The target is a lattice parameter a of 3.538 Å for TaInSe4 (P-6m2), within 0.001 Å. The setting to vary is pressure. Each run uses r2SCAN+D3(BJ) in GPAW. The settings at which a calculation may be performed are restricted to 0, 0.5, 1 and 2 GPa.

The first result is 3.542 Å. It comes from the run at 0 GPa. So far the result was too high. It is known that pressure usually shortens the lattice parameters. That pointed to 1 GPa as the next setting. The run gave 3.531 Å. A linear estimate from the last two runs points to about 0.36 GPa. The run at 0.5 GPa is the nearest possible. Its value is 3.536 Å. The available settings cannot reach 3.538 Å. The target lies between the results of the neighbours 0 GPa and 0.5 GPa. Each result is outside the tolerance. The nearer one belongs to 0.5 GPa: 3.536 Å. On a straight line, the target would be reached at about 0.33 GPa.